Finding the biaxial strain in the (001) plane that gives Sn5SeS4 (Immm) a chosen volume per atom

For Sn5SeS4 (Immm), the volume per atom should reach 25.69 Å³, give or take 0.06 Å³. The setting varied is the biaxial strain in the (001) plane, and each run uses PET-MAD-S 1.6 in UPET. Runs are available only at the following settings: -2, -1, 0, +1 and +2 %.

Starting at −2 %, the calculation gives 24.67 Å³. So far the result is too low. It is known that stretching a crystal usually gives it more volume, which points the search toward −1 %. That run gives 24.97 Å³.

The last two runs, joined by a straight line, give an estimate of about +1.4 %. The next run therefore goes to +1 %, the nearest available setting, giving 25.56 Å³. Going the same way a bit further, the run at +2 % gives 25.86 Å³. The search ends without a match. Settings +1 % and +2 % are neighbours, and the target of 25.69 Å³ falls between their results, yet both miss the tolerance. The nearer one is +1 %, which gives 25.56 Å³. Drawing a straight line between the two results puts 25.69 Å³ at roughly +1.4 %.